Share of S replaced by Se and the density of Zn7HgS8 (Pm)

For Zn7HgS8 (Pm), the share of S replaced by Se is sought that gives a density of 4.751 g/cm³ to within 0.050 g/cm³. Each setting is evaluated with Stillinger-Weber in LAMMPS 22 Jul 2025. Calculations are available only at 0, 12.5, 50, 87.5 and 100 %, so the question can be answered only for these settings.

At 50 %, the initial calculation yields 5.187 g/cm³.

A second run at 100 % serves to find the direction, as the first value is too high. This run yields 5.725 g/cm³.

Drawing a straight line through the two most recent results puts the target near 9 %. The closest setting that can be used, 12.5 %, yields 4.769 g/cm³.

In total three runs were needed, as this result falls within the tolerance.